Using GFN1-xTB in tblite, we vary the share of N replaced by C for TiN (rock salt) until its volume per atom comes to 9.36 Å³, within 0.03 Å³. The set of possible settings is limited to 0, 25, 50, 75 and 100 %.

Our first run is at 50 %. It yields 9.52 Å³. This is too high, and one run does not tell us which way to go. A second run at 100 % gives 9.80 Å³.

A straight line through the two latest results hits the target at about 21 %. The closest setting is 25 %, with a result of 9.36 Å³. That is within the tolerance, which ends the search after three runs.